## Search among crystals of space group P-3m1 by maximum zone-centre phonon frequency without LO shift

Among 12 crystals of space group P-3m1, the aim is a maximum zone-centre phonon frequency without LO shift of 1011.66 cm⁻¹ within 30.00 cm⁻¹. Candidates are calculated one after another with r2SCAN+D3(BJ) in VASP.

Known values of mean nearest-neighbour distance, from earlier calculations, are collected in the table below for all candidates.

```
candidate    mean nearest-neighbour distance (Å)
ZrTiS4                                     2.494
BS                                         1.820
Mg2Al2Te2S3                                2.419
BeSe                                       2.221
Mg3P2                                      2.563
BSe                                        1.885
SiH                                        1.488
Al2SeS                                     2.373
BeTe                                       2.450
WTeSe                                      2.601
Ga2SeS                                     2.392
ZrSnS4                                     2.566
```

For crystals of space group P-3m1, earlier results point to a trend: a larger mean nearest-neighbour distance mostly comes with a lower maximum zone-centre phonon frequency without LO shift. The choice of candidates follows it.

The first candidate is Mg3P2, with a maximum zone-centre phonon frequency without LO shift of 356.23 cm⁻¹.

For BeSe, chosen for its smaller mean nearest-neighbour distance of 2.221 Å after a result that was too low, the calculation gives 514.65 cm⁻¹.

Too low. Moving to a smaller mean nearest-neighbour distance, the next choice is BSe (1.885 Å), which yields 1043.36 cm⁻¹.

Search outcome: the results so far and the rule guiding the search indicate that the wanted crystal should have a mean nearest-neighbour distance between 1.885 Å and 2.221 Å. None of the untried candidates falls in that range. The closest value found was that of BSe, at 1043.36 cm⁻¹, after three runs.